### Step by step: matching a target density among crystals that contain tantalum

Among 13 crystals that contain tantalum, we look for one whose density comes to 4.7 g/cm³, allowing 0.3 g/cm³ either way. We calculate the density with PBE in VASP 6.6.1, one crystal at a time. The following table gives the mean atomic mass of each candidate. These values are known before the search begins.

```
candidate   structure  mean atomic mass (u)
Zr2TaC3        I4/mmm                  66.6
Ta2NbAsO10       Amm2                  49.3
Ta5WC6           Cmmm                  96.7
TaTlO4         Cmc2_1                  74.9
TaCo6Mo        P4/mmm                  78.8
CaMg4Ta         P-6m2                  53.0
MgTa        CsCl type                 102.6
CsLiTa2O6         R3m                  59.8
TiTaPb2O6      P4/mmm                  73.9
TaNbAl10         P312                  45.3
ZrTaNbO6         P3m1                  51.2
TaB         rock salt                  95.9
Sc2TaNbSe6         R3                  83.8
```

Among crystals that contain tantalum, a higher mean atomic mass mostly goes together with a higher density, as earlier results show. This gives us a useful hint for choosing the next candidate.

We start with CsLiTa2O6, whose density comes out as 7.2 g/cm³. The result is above the target. Moving to a lower mean atomic mass leads to TaNbAl10, whose mean atomic mass is 45.3 u. The calculation gives 4.6 g/cm³. We can stop here: this crystal meets the target of 4.7 g/cm³.